Sought is the strain along [001] under uniaxial stress that brings the band gap of AlCuTe2 (I-42d) to 2.232 eV, to within 0.007 eV, as calculated with TASK in VASP. All structures come from an earlier relaxation with HSE06, a different method. The setting must be one of -2.25, -1.5, -0.75 and 0 %, as no other runs are possible.

Starting at -0.75 %, the result is 2.330 eV. The result lies above the target. To find the direction, a second run is made at -2.25 %: 2.228 eV.

Here the result meets the target of 2.232 eV within the tolerance, and the search is finished. An interpolation between the runs puts exactly 2.232 eV at about -2.191 %.